# Finding the pressure at which B2PN (Amm2) reaches the wanted lattice parameter c

The question is at which pressure the lattice parameter c of B2PN (Amm2) reaches 15.0434 Å, within 0.0030 Å. I answer it with r2SCAN+D4 calculations in the unnamed code. I can run the calculations at 0, 1, 2 and 3 GPa and at no other settings.

Starting at 0 GPa, I get a value of 15.0617 Å. The value so far is too high. Since pressure usually shortens the lattice parameters, I move to 1 GPa, which gives 15.0422 Å. That is within the tolerance, and the search stops here.